The question is which pressure gives ZrSnS2 (R-3m) a volume per atom of 20.496 Å³, within 0.040 Å³. Runs at several settings with LDA in CP2K answer it. For reference, the available settings are 0, 0.5, 1 and 2 GPa, and no others.

We begin at 0 GPa, which gives 21.193 Å³. The current value is too high. From physics, pressure lowers the volume per atom, so the search steps to 0.5 GPa. This gives 20.999 Å³.

A straight line through the last two runs reaches the target at about 1.80 GPa. The nearest available setting is 2 GPa, which gives 20.482 Å³. This lies within the tolerance, so the search ends after three runs.